**Picking one of the crystals that contain lead by its elastic constant C44**

The question was which of 11 crystals that contain lead had an elastic constant C44 of 69.3 GPa, within 3.0 GPa. We calculated the elastic constant C44 one candidate at a time, with SevenNet-l3i5 in SevenNet.

Earlier work had computed the mean nearest-neighbour distance for all candidates. The values follow.

```
candidate	structure	mean nearest-neighbour distance (Å)
Ti2SnPb3O9	P-3m1	2.111
FeRu2Pb	Heusler	2.721
Zr2SnPbO6	P4/mmm	2.274
CdPbTe2	P3m1	2.945
Ge3Sn4Pb	P3m1	2.706
Li4Mg2SnPb	R-3m	2.894
SrHf2PbO6	P4/mmm	2.241
CdPbO3	R32	2.234
NbPbO3	cubic perovskite	2.229
GePb	zinc blende	2.792
CdPb2Te3	P-3m1	3.180
```

Earlier results for crystals that contain lead showed a pattern. Those with a larger mean nearest-neighbour distance mostly had a lower elastic constant C44. This guided the choice.

First came CdPbO3. Its elastic constant C44 was 36.0 GPa. That was too low. So a crystal with a smaller mean nearest-neighbour distance came next: Ti2SnPb3O9, with 2.111 Å. It gave 71.2 GPa. That was within the tolerance, so this crystal was the one sought. No more crystals were tried.